PBE calculations in VASP locate the biaxial strain in the (0001) plane that gives SiSn3 (P3m1) a mean nearest-neighbour distance of 2.682 Å, within 0.001 Å. The setup permits calculations at -3, -2, -1 and 0 % and at no other settings.

A first calculation at 0 % returns 2.710 Å. The current result is too high, and stretching a crystal usually moves its atoms apart. The search therefore tries -2 % next and obtains 2.690 Å. From the last two runs, a linear estimate gives about -2.8 %. The closest setting is -3 %, and it gives 2.682 Å. That meets the target of 2.682 Å within the tolerance, and the search stops.